For AlCu2Ag (P3m1), the question is which pressure gives a lattice parameter c of 10.4381 Å, with a tolerance of 0.0100 Å. The runs use SevenNet-l3i5 in SevenNet. Calculations are available only at 0, 2.5, 5 and 7.5 GPa.

At 0 GPa, the first calculation gives 10.6950 Å.
So far the value is too high. It is known that pressure usually shortens the lattice parameters, and this points to 5 GPa as the next setting. The calculation there gives 10.5159 Å.
Drawing a straight line through the last two results puts the target near 7.2 GPa. The run is made at 7.5 GPa, the nearest available setting, and gives 10.4404 Å.
That is close enough to the target of 10.4381 Å, and the search stops here.

The following table gives every run mentioned above, listed in the order they were made.

```
pressure (GPa)    c (Å)
0               10.6950
5               10.5159
7.5             10.4404
```